**Which of the crystals that contain vanadium has the wanted elastic constant C11**

PET-OMAD-S calculations in UPET are used to find, among 13 crystals that contain vanadium, one with an elastic constant C11 of 196.1 GPa. A result within 20.0 GPa counts as a match. Candidates are calculated one by one. The table lists the formation energy of each candidate, taken from earlier calculations.

| candidate | formation energy (eV/atom) |
|---|---|
| VWMo2Si8 (I-4m2) | -0.548 |
| HfV2CN2 (P3m1) | -1.138 |
| Hf3VC2N2 (R3m) | -1.315 |
| Li3VTe4 (P-43m) | -0.541 |
| V6AsN2 (P312) | -0.625 |
| TaVC2 (P-6m2) | -0.492 |
| V2Al (I4/mmm) | -0.145 |
| Ta2NbV3C6 (P-6) | -0.073 |
| Hf2VCN2 (P3m1) | -1.421 |
| VN (rock salt) | -1.202 |
| VGaC2 (P6_3mc) | 0.407 |
| V3Ag (Cu3Au type) | 0.356 |
| VSi5C6 (P-4m2) | -0.136 |

Within crystals that contain vanadium, the elastic constant C11 is mostly lower where the formation energy is higher. Earlier results show this trend. It guides which candidate comes next.

Li3VTe4 is calculated first. It gives 16.6 GPa. Below the target. The search turns to VN, whose formation energy is -1.202 eV/atom, a lower value. Its result is 627.3 GPa. A linear estimate from the last two results gives a formation energy of about -0.735 eV/atom. The closest remaining candidate is V6AsN2, at -0.625 eV/atom. The result is 213.3 GPa. The search ends with this crystal, after three runs. Its result is within the tolerance.